Reaching a chosen mean nearest-neighbour distance in Mg2AsI (P3m1) by adjusting biaxial strain in the (0001) plane

At which biaxial strain in the (0001) plane does the mean nearest-neighbour distance of Mg2AsI (P3m1) reach 2.595 Å, within 0.001 Å? To answer this, calculations with PBEsol in the unnamed plane-wave code are run at several settings. The calculations, however, can only be carried out at -2.25, -1.5, -0.75 and 0 %, and at no other settings.

Starting at -2.25 %, we obtain 2.587 Å.

The result up to this point is too low. It is known that stretching a crystal usually moves its atoms apart, so the setting has to be shifted accordingly, and with -1.5 % the calculation gives 2.595 Å. The result is close enough to the target value of 2.595 Å to fall within the tolerance, and the search is complete after two runs.